The biaxial strain in the (10-10) plane at which the volume per atom of ZnHgTeSe (R3m) attains 27.47 Å³, to within 0.04 Å³, is to be determined. For this purpose, calculations are carried out with PBEsol using GPAW. The settings open to calculation are restricted to -3, -2, -1 and 0 %.

A value of 27.98 Å³ results from the first run, at -1 %.

The value obtained so far is too high. Since stretching a crystal usually gives it more volume, the next run is made at -2 %, which gives 27.72 Å³.

A linear estimate from the last two runs places the target at about -3.0 %. The run is therefore made at -3 %, the nearest available setting, and yields 27.45 Å³.

With this result the target of 27.47 Å³ is reached within the tolerance, and the search is ended.

For reference, the runs are summarised below in the sequence in which they were made.

\begin{tabular}{lr}
\hline
strain (\%) & volume per atom (Å³) \\
\hline
-1 & 27.98 \\
-2 & 27.72 \\
-3 & 27.45 \\
\hline
\end{tabular}